Here the question is which of 12 crystals of space group P3m1 that contain iodine reaches a formation energy of −0.511 eV/atom, within 0.030 eV/atom. The candidates are calculated with rVV10 in the unnamed code, one at a time. The table below lists the volume per atom of each candidate, taken from earlier calculations.

```
candidate  volume per atom (Å³)
Ge3I5Br                  35.516
Ga2PI                    30.781
BiTeI                    39.121
Ga2IN                    22.546
Ga2AsI                   32.555
Mn2PI                    24.252
AsTeI                    32.871
Ga2SbI                   35.625
SbTeI                    37.258
Pb3I5Br                  41.743
Ga2BiI                   36.777
PTeI                     30.614
```

Earlier results for crystals of space group P3m1 that contain iodine show that those with a larger volume per atom mostly have a lower formation energy, and this guides the choice of candidates. The first candidate is Ga2AsI, with a formation energy of −0.259 eV/atom. Too high. Ga2BiI, with a larger volume per atom of 36.777 Å³, comes next. It yields −0.158 eV/atom. Here the result for Ga2BiI went the wrong way, against what the rule of thumb suggests. The volume per atom is therefore not all that counts. We continue with the search. To bring the value down, Pb3I5Br is taken next, with a larger volume per atom of 41.743 Å³. It gives −1.019 eV/atom. A linear estimate from the two most recent results suggests a volume per atom of roughly 38.813 Å³. The closest candidate left is BiTeI, at 39.121 Å³, which yields −0.531 eV/atom. Since the result lies within the tolerance of the target, this is the crystal we were searching for.